### Which share of Ge replaced by Sn gives GeSiC2 (P-6m2) the wanted mean nearest-neighbour distance

For GeSiC2 (P-6m2), the share of Ge replaced by Sn is varied until the mean nearest-neighbour distance reaches 1.95 Å, within 0.01 Å. Each value comes from r2SCAN+rVV10 in the unnamed plane-wave code. Settings available for runs: 0, 33.3, 66.7 and 100 %. Intermediate values are not covered.

Starting at 66.7 %, the result is 1.87 Å. That is too low, and one run does not show which way to go, so a second run is made at 33.3 %. It gives 1.84 Å. The direction was wrong. On the other side, at 100 %, the result is 1.94 Å. That is close enough to the target of 1.95 Å, and no further runs are needed.

The table below lists all runs described above, in the order in which they were made.

| share replaced (%) | mean nearest-neighbour distance (Å) |
|---|---|
| 66.7 | 1.87 |
| 33.3 | 1.84 |
| 100 | 1.94 |